## Using the biaxial strain in the (0001) plane to reach a target volume per atom for La3YO6 (P3m1)

The task: find the biaxial strain in the (0001) plane at which La3YO6 (P3m1) has a volume per atom of 16.09 Å³, give or take 0.01 Å³. Calculations with PBE, run in Quantum ESPRESSO, will answer it. For this question, the allowed settings are -0.5, 0, +0.5 and +1 %. A run at any other setting is not possible.

As a first run, we take 0 %. This gives 15.97 Å³. So far the value is too low. Since stretching a crystal usually gives it more volume, the next setting should lie on the side this points to, so we try +0.5 %. It gives 16.03 Å³. Next, we draw a straight line through the last two points. It meets the target near +1.00 %, so we run at +1 %, the closest setting, and get 16.09 Å³. Here the result matches the target of 16.09 Å³ within the tolerance, and the search ends.